This search asks at which biaxial strain in its plane the minimum direct gap of Ga2BiSbTe6 (single layer) reaches 0.592 eV, within 0.007 eV. LDA calculations in GPAW answer it. We take the crystal structures from relaxations carried out with PBE. Runs exist only at the following settings: 0, +1.5, +3 and +6 %.

The first run, at 0 %, gives 0.448 eV. A value that is too low at the outermost setting leaves only one direction open. The search therefore tries +3 % next and obtains 0.551 eV. That step points the right way but falls short, so we go further, to +6 %, which yields 0.591 eV. The result is close enough to the target, and no further run is needed.

The table below lists every run described above, in the order we made them.

| strain (%) | minimum direct gap (eV) |
|---|---|
| 0 | 0.448 |
| 3 | 0.551 |
| 6 | 0.591 |